Target: a volume per atom of 24.191 Å³ for ZnSe (zinc blende), within 0.200 Å³. Parameter: share of Zn replaced by Mg. Method: PBEsol in VASP. Only the settings 0, 25, 50, 75 and 100 % can be run.

A first calculation at 0 % yields 22.402 Å³. The first run used a setting at one end of the range, and its result was too low. Only settings on one side of it remain, so 25 % is run next. It gives 23.311 Å³.

A straight line through the last two runs reaches the target at about 49 %. The nearest available setting is 50 %, which gives 24.237 Å³. This is within the tolerance, and the search ends.